The aim of this search is to identify, among 13 crystals of space group I4mm, one whose volume per atom equals 18.4 Å³ to within 0.6 Å³. Each candidate was calculated individually with UPET at the PET-OMat-S level. For all candidates, the mean atomic mass is available beforehand, as listed below.

| candidate | mean atomic mass (u) |
|---|---|
| RuWO5 | 52.13 |
| FeNiPt | 103.21 |
| LaGa3Rh | 90.20 |
| SnPb2SeS2 | 112.70 |
| CoNiPtSi6 | 53.47 |
| LaNi2GeSn | 89.53 |
| La4Al12CuAgAu2 | 72.24 |
| Ta4SeS3N4 | 79.58 |
| BaCuGe3 | 83.75 |
| HfMoSe5 | 95.61 |
| YSc3In3N7 | 47.59 |
| TaNb3Ge4Bi2Sb2 | 117.64 |
| NaLaVO4 | 39.55 |

The choice of the next candidate draws on earlier results for crystals of space group I4mm, in which a higher mean atomic mass was mostly accompanied by a larger volume per atom.

The first calculation, for BaCuGe3, yields a volume per atom of 21.8 Å³. Being above the target, this result points to a lower mean atomic mass. La4Al12CuAgAu2, with 72.24 u, was therefore calculated next and gives 20.8 Å³. From the last two results, a linear estimate gives a mean atomic mass of approximately 44.62 u. Among the candidates not yet calculated, YSc3In3N7 (47.59 u) is nearest, and its value is 12.7 Å³. The value lies below the target. The next candidate, CoNiPtSi6, has a higher mean atomic mass of 53.47 u and yields 14.1 Å³. After four runs, the search was stopped without a match. On the basis of the results obtained and the rule used to guide the search, the crystal sought should have a mean atomic mass between 53.47 u and 72.24 u, but none of the untried candidates falls within this range. The closest value found was that of La4Al12CuAgAu2, at 20.8 Å³.